**Which of the films that contain indium has the wanted ionisation energy**

Which of 11 films that contain indium has an ionisation energy of 4.557 eV, within 0.070 eV? The ionisation energy is calculated with WC in SIESTA, one candidate at a time. The structures used here come from an earlier relaxation with PBEsol. Earlier calculations give the band gap of each candidate, as listed in the table below.

| candidate | crystal structure | film | band gap (eV) |
|---|---|---|---|
| Ga2InN3(100) | Cmc2_1 | 5.0 Å | 1.2 |
| GaInN2(11-20) | P3m1 | 6.7 Å | 1.0 |
| Sc3In2N5(110) | C2/m | 9.1 Å | 0.7 |
| In2TeC(11-20) | R3m | 7.9 Å | 0.7 |
| InBSbP(11-20) | P3m1 | 3.9 Å | 0.9 |
| In3SbAsP(010) | Cm | 4.4 Å | 1.6 |
| Sc2InN3(001) | Immm | 19.2 Å | 0.5 |
| AlIn2As3(010) | Imm2 | 6.3 Å | 0.4 |
| Ga3InC3(11-20) | P-6m2 | 3.4 Å | 0.5 |
| In2AsP(110) | – | 9 Å, P at the surface | 1.0 |
| Al3Ga2InAs6(010) | Cm | 12.2 Å | 0.9 |

For films that contain indium, earlier results show that band gap and ionisation energy mostly rise together: a larger band gap usually means a higher ionisation energy. The choice follows from this.

First, Ga2InN3(100) is calculated. The result is 5.891 eV. Too high. A smaller band gap should help, so the next candidate is Ga3InC3(11-20), with a band gap of 0.5 eV. It gives 4.524 eV. This is the crystal we were looking for, so the search ends here.